Calculations with PBE in the unnamed plane-wave code are used to determine the pressure at which the volume per atom of TaN (rock salt) comes to 10.68 Å³, within a tolerance of 0.01 Å³. In answering it, we can draw only on calculations at -2, 0, 0.3, 0.7, 1.5, 3 and 5 GPa, the settings at which runs are possible.

The first run, at 0 GPa, gives 10.77 Å³. The result up to this point is too high. It is known that pressure lowers the volume per atom, so the setting has to be shifted accordingly, and with 0.3 GPa the calculation gives 10.76 Å³. Drawing a straight line through the two latest results, we expect the target near 2.70 GPa. We therefore run at 3 GPa, the closest setting available, and obtain 10.68 Å³. The result is close enough to the target value of 10.68 Å³ to fall within the tolerance, and the search is complete after three runs.